Using PBE+D3(BJ) in VASP 6.6.1, we will search for the pressure at which the lattice parameter b of Ti2TaSnSe8 (P2/m) comes to 3.5410 Å, allowing a deviation of 0.0030 Å. You cannot pick any value you like here. Runs are possible at 0, 1, 2 and 4 GPa, and at no other settings.

As a first run, we take 0 GPa. This gives 3.5581 Å. So far the value is too high. Since pressure usually shortens the lattice parameters, the next setting should lie on the side this points to, so we try 1 GPa. It gives 3.5406 Å. Since this lies within the tolerance, no further runs are needed.